At which strain along [010] under uniaxial stress does GeSe (Pnma) attain a uniaxial stress of -0.72 GPa, within 0.07 GPa? The question was addressed by a series of rev-vdW-DF2 calculations in VASP 6.6.1. The runs are restricted to the settings -1.5, -0.75, +0.75 and +1.5 %.

The first run, at +0.75 %, gave 0.36 GPa. As the result is too high and more stretching needs more tensile stress, the search was moved accordingly. With -1.5 %, -0.74 GPa was obtained. This is within the tolerance of the target, and the search was ended after two runs. Interpolation between the runs indicates that exactly -0.72 GPa would be reached at about -1.459 %.